Locating a crystal with a given volume per atom among crystals of space group I-42m that contain oxygen

Using PBEsol in VASP, we calculate the volume per atom of 12 crystals of space group I-42m that contain oxygen one at a time until one comes to 11.4 Å³, within 0.2 Å³.

As a guide, the following table lists the mean atomic mass of each candidate, which is known beforehand.

| candidate | mean atomic mass (u) |
|---|---|
| La2WO6 | 61.96 |
| NaScZr2O6 | 34.64 |
| SrMgTi2O6 | 30.37 |
| NaLaPb2O6 | 67.23 |
| KYPb2O6 | 63.84 |
| KScZr2O6 | 36.25 |
| ZrAl2PbO6 | 44.84 |
| HfSn3O8 | 55.22 |
| LuYAl2O6 | 41.38 |
| KLaHf2O6 | 63.10 |
| Zn2AgBO4 | 39.18 |
| LiScZr2O6 | 33.03 |

The choice is guided by what earlier results show for crystals of space group I-42m that contain oxygen, namely that a higher mean atomic mass mostly comes with a larger volume per atom.

For the first candidate, NaLaPb2O6, the calculation gives 14.4 Å³. That is too high, so next we take a crystal with a lower mean atomic mass: ZrAl2PbO6, whose mean atomic mass is 44.84 u. It gives 10.3 Å³. A linear estimate based on the last two results suggests a mean atomic mass of about 50.85 u. We therefore calculate HfSn3O8, whose mean atomic mass of 55.22 u is the nearest remaining, and find 11.3 Å³. That matches 11.4 Å³ within the tolerance, so this crystal is the one sought, found after three runs.